To find the biaxial strain in the (110) plane at which SiGe (zinc blende) has a density of 3.80 g/cm³, within 0.01 g/cm³, a series of PBEsol calculations was run in GPAW. Only the settings -1.6, -0.8, 0, +0.8 and +1.6 % were available for the runs.

The search begins at −1.6 %, with a result of 3.99 g/cm³. At this point the result is too high. It is known that stretching a crystal usually lowers its density. This points the search toward −0.8 %, where the value is 3.95 g/cm³. According to a straight line through the previous two runs, the target lies at about +2.20 %. At +1.6 %, the setting closest to this, the calculation gives 3.80 g/cm³. That value is close enough to the target of 3.80 g/cm³, and no further runs are needed.